## Locating a chosen band gap among crystals that contain arsenic

The task is to find, among 11 crystals that contain arsenic, one whose band gap is 0.72 eV within 0.07 eV. Candidates are calculated one by one with HSE06, using PySCF. Relaxation of the crystal structures had been carried out with PBEsol before the present calculations.

Already available for all candidates is the mean atomic mass, listed in the following table.

```
candidate   structure  mean atomic mass (u)
AlGaIn2As4         Cm                  78.3
Ag2PbAsI         P3m1                 125.0
KSr2AsBr2       P-6m2                  74.8
RbCaAs         P4/nmm                  66.8
Al2InAsP2       I-4m2                  50.9
Ga2AsP           P3m1                  61.3
In2AsP           P3m1                  83.9
Al3BSb2As2       Pmm2                  60.6
Al4Sb3As        P-43m                  68.5
In2SbAs         P-4m2                 106.6
Al2AsP           P3m1                  40.0
```

In the search that follows, one guide is the trend seen earlier for crystals that contain arsenic: where the mean atomic mass is higher, the band gap is mostly smaller.

For In2SbAs, the first candidate, the calculation gives 0.00 eV. Since the value falls short of the target, the search moves to In2AsP, whose mean atomic mass of 83.9 u is lower. Its result is 0.67 eV. That matches the target of 0.72 eV within the tolerance, so this is the crystal that was looked for.